## A target Debye temperature among crystals that contain rubidium

Using UPET and PET-OMat-S, the Debye temperature of 12 crystals that contain rubidium is calculated one candidate at a time until a value of 347.5 K within 10.0 K is found.

Values of mean atomic mass, already known, are tabulated for the candidates below.

```
candidate          structure  mean atomic mass (u)
RbPbBr3     cubic perovskite                   106
Cs3RbGa4S8                C2                    64
CsRbICl                 P4mm                    95
RbLaSi4               C222_1                    56
RbCaF3      cubic perovskite                    37
Rb4MoSe3S                R3m                    79
Rb2TaCl6               Fm-3m                    63
Rb3BrCl2               P-3m1                    68
RbBiP2Se6               P2_1                    83
RbKCu2F6               Fm-3m                    37
RbGeBr3     cubic perovskite                    80
RbSnBr3     cubic perovskite                    89
```

The choice is guided by earlier results for crystals that contain rubidium, in which a higher mean atomic mass mostly came with a lower Debye temperature.

1. Calculation of the first candidate, Cs3RbGa4S8, yields 141.3 K.
2. With the result too low, RbCaF3 is calculated next, as its mean atomic mass of 37 u is lower. The value obtained is 352.9 K.

The crystal sought is thereby found, and no further candidates are examined.